Which share of Pt replaced by Ag gives Pt (fcc) a volume per atom of 15.67 Å³, within 0.08 Å³, is determined here by calculations with PET-OMAD-S in UPET 0.3.1. Runs could be performed at 0, 25, 50, 75 and 100 % and at no other settings.

At 0 %, the first run yields 15.00 Å³. With the first run placed at the extreme end of the range and its result too low, the search could only move in one direction. 50 % was therefore tried next, giving 15.65 Å³. That result is within the tolerance, and no further runs were needed.